Finding the biaxial strain in the (10-10) plane that gives Mg2TiGeO6 (R3) a set volume per atom

Task: find the biaxial strain in the (10-10) plane at which the volume per atom of Mg2TiGeO6 (R3) reaches 10.135 Å³ within 0.020 Å³, using rigid-ion Morse calculations in LAMMPS. Runs are possible only at -2.4, -1.6, -0.8 and 0 %.

Start at -1.6 %, which gives 10.028 Å³. Value too low. Since stretching a crystal usually gives it more volume, next: 0 %, giving 10.243 Å³. A linear estimate puts the target at about -0.80 %, so -0.8 % is next and gives 10.133 Å³. This meets the target: -0.8 % gives 10.133 Å³, after three runs.